# Search among crystals that contain calcium for a given mean nearest-neighbour distance

I searched 13 crystals that contain calcium for a mean nearest-neighbour distance of 3.51 Å within 0.05 Å. The mean nearest-neighbour distance of each candidate was computed individually with PBE in GPAW. The mean atomic mass of each candidate is already known and is listed below.

| candidate | structure | mean atomic mass (u) |
|---|---|---|
| CaAlAgAs2 | Pmmm | 65.0 |
| CaBi3 | Cu3Au type | 166.8 |
| Ca2CdGe | Fmmm | 66.3 |
| CaCd2As2 | P-3m1 | 82.9 |
| CaCo2CO | Fmmm | 37.2 |
| Ca2NF | P-3m1 | 28.3 |
| Ca2MgCdF8 | Pmm2 | 30.7 |
| CaGaSnH | P3m1 | 57.4 |
| CaTi2O5 | Pmmn | 27.0 |
| CaHgPbSe3 | P-6 | 114.1 |
| BaCaZn2Ge2 | P-6m2 | 75.6 |
| BaCaZrSnO6 | F-43m | 48.3 |
| Ca3SnO | Pm-3m | 51.0 |

The choice was guided by earlier results for crystals that contain calcium, in which a higher mean atomic mass mostly came with a larger mean nearest-neighbour distance.

I began with CaCo2CO, which gave 2.00 Å.

To bring the value up, I chose CaBi3, whose mean atomic mass is higher at 166.8 u. Its result was 3.54 Å.

Its value matches the target of 3.51 Å within the tolerance, so this is the crystal I was looking for.